Among 12 point defects in crystals that contain fluorine, one was sought whose maximum gap near the Fermi level came to 0.817 eV, to within 0.200 eV. The candidates were calculated one by one with PBE, using VASP 6.6.1. Previous calculations supplied the distance to the site's neighbours of all candidates, which are set out in the following table.

| candidate | crystal structure | defect | mean distance to neighbours (Å) |
|---|---|---|---|
| CsHF2 | I4/mcm | Rb-doped, cell of 32 atoms | 3.037 |
| CrF3 | R-3c | H-doped, cell of 32 atoms | 1.802 |
| SrClF | P4/nmm | Pb-doped, cell of 24 atoms | 2.563 |
| Ca3PbF8 | Pm-3m | O-doped, cell of 24 atoms | 2.659 |
| InHF2 | P4/mmm | 12.5% O | 2.150 |
| Rb2KCrF6 | Fm-3m | In-doped, cell of 40 atoms | 2.087 |
| CdPbF4 | R-3m | 25% Ga | 2.341 |
| CaMgF4 | I4_1md | Au-doped, cell of 24 atoms | 2.299 |
| MgSbF5 | P2_1/c | Fe-doped, cell of 28 atoms | 2.102 |
| ZnF2 | rutile | Al-doped, cell of 24 atoms | 1.860 |
| LiBiF6 | R-3 | Mo-doped, cell of 32 atoms | 1.864 |
| KNaTiF6 | F-43m | Cs-doped, cell of 36 atoms | 3.094 |

Earlier results for point defects in crystals that contain fluorine had shown that those with a larger distance to the site's neighbours mostly had a larger maximum gap near the Fermi level, and this guided the choice.

The search began with Au-doped CaMgF4, which gave 2.328 eV. The result exceeded the target, and a candidate with a smaller distance to the site's neighbours was chosen, Mo-doped LiBiF6 at 1.864 Å. This gave 2.435 eV. Against expectation, the result for Mo-doped LiBiF6 lay further from the target, showing that the distance to the site's neighbours was not all that counted. Further candidates followed. As the value was above the target, H-doped CrF3 was calculated next, having a smaller distance to the site's neighbours, 1.802 Å. It gave 0.705 eV. This crystal matched the target, and the search was complete after three runs.